Which of 15 crystals of two elements had a density of 8.80 g/cm³, within 0.30 g/cm³? We calculated one candidate after another with PBE in VASP. For guidance, the mean atomic mass was already available for every candidate, as listed.

```
candidate         mean atomic mass (u)
Nb3B (Im-3m)                     72.38
CsH6 (P6/mmm)                    19.85
NaH (wurtzite)                   12.00
SiC5 (P3m1)                      14.69
HfW (P6/mmm)                    181.17
CsIn (CsCl type)                123.86
Sm3Ta (Im-3m)                   158.01
Al5Cl (F-43m)                    28.39
SnSe (wurtzite)                  98.84
In2Ge (P6/mmm)                  100.76
ScPb (P-1)                      126.08
BaO3 (Cmmm)                      46.33
Si4B (I4/mmm)                    24.63
HgSb (rock salt)                161.18
Sn2Sb (Pnnm)                    119.73
```

Among crystals of two elements, earlier results had shown that the density was mostly higher where the mean atomic mass was higher. We used this to pick candidates.

For the first candidate, BaO3, the density came out as 3.52 g/cm³.

The value fell short of the target, so we moved to a higher mean atomic mass and took ScPb (126.08 u), which gave 8.21 g/cm³.

Since the result was too low, we chose Sm3Ta, with a higher mean atomic mass of 158.01 u. It gave 8.82 g/cm³.

This was the crystal the search had been looking for, found after three runs.